**Finding the strain along [111] under uniaxial stress that gives Ni20Sn3B6 (Fm-3m) its target density**

At which strain along [111] under uniaxial stress does the density of Ni20Sn3B6 (Fm-3m) hit 8.798 g/cm³, within 0.009 g/cm³? We find out by running PET-OMat-S calculations in UPET. For this study, runs are limited to -3, -1.5, 0, +1.5 and +3 %, with nothing in between.

At 0 %, the first result is 8.718 g/cm³.
So far the result is too low. We know that stretching a crystal usually lowers its density, so that points to -1.5 % as the next setting. It gives 8.761 g/cm³.
A straight line through the last two runs reaches the target at about -2.8 %. The nearest available setting is -3 %, which gives 8.801 g/cm³.
Good enough: it is inside the tolerance band around 8.798 g/cm³, so no further runs are needed.